For MgMoN2 (P6_3/mmc) we ask which pressure gives a change in volume per atom of −4.04 % within 0.20 %. The answer comes from a series of PBEsol calculations carried out in VASP 6.6.1. Only 4, 8, 12 and 16 GPa can be chosen as settings for a run.

The starting run at 8 GPa comes out at −2.82 %. The value is above the target, but one run does not show the direction. So we try 16 GPa, which gives −5.28 %.

Fitting a straight line through the last two results gives about 12.0 GPa. The next run is at 12 GPa, as close as we can get, and it gives −4.09 %. The target is met at 12 GPa, where the result is −4.09 %. In all we needed three runs.

Here are the runs from this section once more, in the order in which they were done.

```
pressure (GPa)  change in volume (%)
8                              −2.82
16                             −5.28
12                             −4.09
```